I searched for the biaxial strain in the (0001) plane at which the volume per atom of GaGe2SbTe5 (P3m1) comes to 28.72 Å³, with a tolerance of 0.04 Å³, running rev-vdW-DF2 in VASP 6.6.1. Keep in mind that I can only compute at -1.5, -0.75, 0, +0.75 and +1.5 %.

My first run was at +0.75 %, which gives 28.57 Å³.

The result so far is too low, and stretching a crystal usually gives it more volume. That points to +1.5 %, and the run there gave 28.74 Å³.

Since this is within the tolerance, I ended the search here.

Between the runs, an interpolation puts exactly 28.72 Å³ at about +1.412 %.